Which pressure brings the density of Zr2AuBiO6 (P4/mmm) to a set value?

For Zr2AuBiO6 (P4/mmm), find the pressure that gives a density of 8.672 g/cm³, to within 0.010 g/cm³. You compute each setting with LDA in SIESTA. Only the settings 0, 1.5, 3 and 6 GPa are available for runs.

At 6 GPa, the first calculation yields 8.810 g/cm³. The current value is too high. From physics we know that pressure raises the density, so 1.5 GPa is the sensible next choice. It yields 8.605 g/cm³. The last two runs, joined by a straight line, suggest about 3.0 GPa. The closest available choice is 3 GPa, and it yields 8.673 g/cm³. The run at 3 GPa gives 8.673 g/cm³, close enough to 8.672 g/cm³. You stop here after three runs.